The question was which biaxial strain in the (11-20) plane gave Li3P (P6_3/mmc) a Debye temperature of 645.2 K, within 2.0 K. It was answered with calculations using PBEsol in Quantum ESPRESSO. The workflow allowed runs at -1, 0, +1 and +2 % and at no other settings.

The search began at 0 %, which gave 657.7 K.

Being too high, the first result alone did not indicate which way to move. A second run at +1 % gave 644.7 K.

The tolerance was met at this point, and the search ended.

Interpolated between the runs, the setting for exactly 645.2 K was about +0.96 %.